This search looks for a crystal with an effective hole mass of 1.650 mₑ, within 0.060 mₑ, among 10 crystals of four elements. Each candidate in turn gets a WC calculation in SIESTA.

For each candidate, earlier calculations supply the band gap, shown in the table that follows.

| candidate | band gap (eV) |
|---|---|
| SiGe2SnO8 (Imm2) | 1.180 |
| Ba2LaPO6 (Fm-3m) | 4.284 |
| ZrTi2SnO8 (Imm2) | 1.638 |
| Al3Ga2As4P (Imm2) | 1.220 |
| Cd3HgSeS3 (P3m1) | 0.471 |
| Rb2LiLuCl6 (R-3m) | 5.071 |
| Be2HgTe2Se (I-4m2) | 0.845 |
| Be3Cd3Se5S (P3m1) | 0.944 |
| HfTiPb2O6 (R3m) | 2.485 |
| MgPb2Se2S (P3m1) | 0.447 |

The choice follows a trend in earlier results for crystals of four elements: where the band gap is larger, the effective hole mass is mostly larger as well.

First, we calculate Cd3HgSeS3 and obtain 0.181 mₑ. The result lies below the target. We move to a larger band gap and take Ba2LaPO6 (4.284 eV), which yields 1.617 mₑ. With this result, the crystal matches the target, and the search finishes.